### Which of the nickel-doped crystals has the wanted maximum gap near the Fermi level

The question is which of these 9 nickel-doped crystals has a maximum gap near the Fermi level of 1.449 eV, within 0.040 eV. The maximum gap near the Fermi level is calculated with r2SCAN+rVV10 in the unnamed code, one candidate at a time. The table lists the change in volume per atom for each candidate, as obtained in earlier calculations.

| candidate | crystal structure | defect | change in volume (%) |
|---|---|---|---|
| GeO2 | Pbcn | Ni-doped, cell of 24 atoms | -0.705 |
| HfSe2 | CdI2 type | Ni-doped, cell of 54 atoms | -0.940 |
| GaInO3 | P6_3/mmc | Ni-doped, cell of 40 atoms | -0.379 |
| LiNbO3 | R-3 | Ni-doped, cell of 40 atoms | -0.555 |
| Li2O | Pnma | Ni-doped, cell of 48 atoms | 1.170 |
| Ba2CuO2F | R-3m | Ni-doped, cell of 42 atoms | -0.317 |
| SnS2 | CdI2 type | Ni-doped, cell of 27 atoms | -2.171 |
| AlGa3P4 | P-43m | Ni-doped, cell of 32 atoms | -0.965 |
| CdGeP2 | I-42d | Ni-doped, cell of 32 atoms | -1.288 |

The choice follows a trend seen in earlier results for nickel-doped crystals: those with a larger change in volume per atom mostly have a larger maximum gap near the Fermi level as well.

The first candidate is Ni-doped GaInO3, with a maximum gap near the Fermi level of 0.701 eV. Since the value falls short, a candidate with a larger change in volume per atom comes next. That is Ni-doped Li2O (1.170 %), which gives 1.664 eV. The last result lies above the target. Going to a smaller change in volume per atom, the choice is Ni-doped Ba2CuO2F with -0.317 %, giving 1.276 eV. The closest we got was 1.276 eV for Ni-doped Ba2CuO2F. Based on the computed values and the rule the search followed, the change in volume per atom we are looking for should lie between -0.317 % and 1.170 %. There is no untried candidate in that range, so the search stops here.